The question here is which share of Zn replaced by Mg gives Zn2GeSnN4 (Pc) an effective hole mass of 0.479 mₑ, to within 0.010 mₑ. Calculations with PBE, run in GPAW 26.7.0, are used to answer it. Within this protocol, a run can be made at each of 25, 50, 75 and 100 %, and at no setting outside this list.

At 25 %, the starting point, the calculation gives 0.366 mₑ. At the outer end of the range, the first run fell short of the target. This leaves one direction open, and the protocol continues with 50 %. The value obtained there is 0.441 mₑ. The value moved toward the target but did not reach it. Going further, to 75 %, gives 0.504 mₑ. No available setting meets the target. The neighbouring settings 50 % and 75 % give results on either side of 0.479 mₑ, yet both fall outside the tolerance. Of the two, 75 % comes closest at 0.504 mₑ, and linear interpolation places the target at about 65 %.